The target was an effective hole mass of 0.559 mₑ, with a tolerance of 0.010 mₑ, and the candidates were 8 crystals that contain gallium. Each run used LDA in VASP 6.6.1 and covered a single candidate. The structures used here had first been relaxed with a different method, r2SCAN. The table below lists the minimum direct gap of each candidate, taken from earlier calculations.

| candidate | minimum direct gap (eV) |
|---|---|
| ZnGa2SnN4 (I-42m) | 0.7 |
| Al3Ga2InP6 (P3m1) | 1.0 |
| Al4GaInAs6 (C222) | 1.1 |
| AlGa3In2N6 (P31m) | 1.3 |
| ScGaSiGeO7 (P1) | 3.9 |
| Al5GaSb2P4 (Cm) | 0.6 |
| CaGaAsO (P6_3mc) | 1.5 |
| LiGaSe2 (I-42d) | 2.0 |

Among crystals that contain gallium, earlier results showed that the effective hole mass was mostly larger where the minimum direct gap was larger. The search followed this trend.

1. We began with Al4GaInAs6 and obtained 0.169 mₑ.
2. The value lay below the target, so the search moved to a larger minimum direct gap. For CaGaAsO, with 1.5 eV, the calculation gave 0.198 mₑ.
3. The last value fell short of the target, so LiGaSe2, with its larger minimum direct gap of 2.0 eV, was calculated next, giving 0.420 mₑ.
4. Since the value was below the target, the search moved to a larger minimum direct gap with ScGaSiGeO7, at 3.9 eV, which gave 2.880 mₑ.

After four runs, the search was stopped. The results gathered and the guiding rule placed the minimum direct gap of the wanted crystal between 2.0 eV and 3.9 eV, but no remaining candidate had a value there. Of the crystals computed, LiGaSe2 came closest, with 0.420 mₑ.